**Search for a target band gap in a set of crystals that contain gallium**

The aim is to find, among 13 crystals that contain gallium, a crystal whose band gap is 2.60 eV to within 0.10 eV. Candidates are calculated one after another using PBEsol in SIESTA. All calculations start from geometries previously relaxed with LDA.

The mean atomic mass of each candidate is already known and is listed below.

```
candidate      structure  mean atomic mass (u)
Ti2GaP3            P-6m2                 43.06
Ga7Pt3             Im-3m                107.33
Ga2AsP               R3m                 61.34
Al2Ga2AsN3            Cm                 38.79
Al2GaInN4            I-4                 36.82
Y2GaP3             P-6m2                 56.74
AlGa4InN6             Cm                 42.06
Ga3AlN4             P3m1                 36.52
AlGa2N3             P3m1                 34.74
Al2GaInO6          P-3m1                 33.45
Ga4Hg11P4Cl16       C2/m                 90.76
Lu2ScGaO6          P-6m2                 56.06
GaAuTe2             P3m1                130.47
```

Previous calculations on crystals that contain gallium show that a smaller band gap is mostly found together with a higher mean atomic mass. The next candidate is chosen with this in mind. The search starts with AlGa4InN6, and the result is 1.77 eV. The result is too low, so a crystal with a lower mean atomic mass is taken next: Al2GaInO6, with a mean atomic mass of 33.45 u. It gives 2.81 eV. The straight line through the two most recent results reaches the target near a mean atomic mass of 35.19 u. AlGa2N3, with 34.74 u, is the closest candidate left. Its result is 2.68 eV. This is the crystal that was sought, and the search ends here.